**Search over share of Ti replaced by Zr for a target lattice parameter c of HfTi3Si3Ge (Pm)**

The task is to find the share of Ti replaced by Zr at which HfTi3Si3Ge (Pm) has a lattice parameter c of 6.896 Å, within 0.020 Å. The calculations use r2SCAN in the unnamed code. Results can be obtained at 0, 33.3, 66.7 and 100 % only.

The first run, at 33.3 %, gives 6.796 Å.

The result is too low, and one run cannot show the direction. So the next run is at 100 %, which gives 7.008 Å.

Joined by a straight line, the last two runs reach the target at about 65 %. So the next run is at 66.7 %, the nearest setting available. It gives 6.903 Å.

This is within the tolerance of the target. The search ends with three runs in total.